Search over biaxial strain in the (010) plane for a target volume per atom of Cd3TeSe2 (Cmc2_1)

This search looks for the biaxial strain in the (010) plane at which Cd3TeSe2 (Cmc2_1) reaches a volume per atom of 30.353 Å³, within 0.070 Å³. I ran the calculations with SevenNet-l3i5+D3(BJ) in SevenNet. Calculations can be carried out at -2, -1, 0, +1 and +2 % and at no other setting.

At 0 %, the first result was 30.637 Å³. At this point the result is too high. I know that stretching a crystal usually gives it more volume, so the next setting to try is -2 %. It gave 29.976 Å³.

From a straight line through the last two runs I expected the target near -0.9 %. The run at -1 %, the nearest setting, gave 30.307 Å³. The result lies within the tolerance of the target, so no further runs are needed.